For CuF2 (single layer), the biaxial strain in its plane giving an ionisation energy of 7.389 eV, within 0.020 eV, was sought. The runs used PBEsol in GPAW 26.7.0. Runs were available for 0, +1, +2 and +4 %, and only for these.

A first run was made at +4 %. It gave 7.333 eV.

With the first run at the end of the range and its value too low, only one direction was left to search. The run at +2 % followed and returned 7.437 eV.

Neither +2 % nor +4 % gave a result within the tolerance, although the target of 7.389 eV lay between their results and no available setting lay between them. The closest result was 7.437 eV, for +2 %. A straight line between the two results reached the target at about +2.9 %.